At which strain along a shortest lattice vector under uniaxial stress does the band gap of MoS2 (single layer) reach 1.574 eV, within 0.010 eV? Calculations with PBE in Quantum ESPRESSO 7.5 answer this. Calculations are available only at the following settings: -2, -1, 0, +1 and +2 %.

The first run, at 0 %, gives 1.657 eV. The result exceeds the target. A second run at +2 %, needed to find the direction, yields 1.492 eV. A straight line through the last two runs reaches the target at about +1.0 %. The nearest available setting is +1 %, which gives 1.571 eV. Here the result meets the tolerance, and the search ends.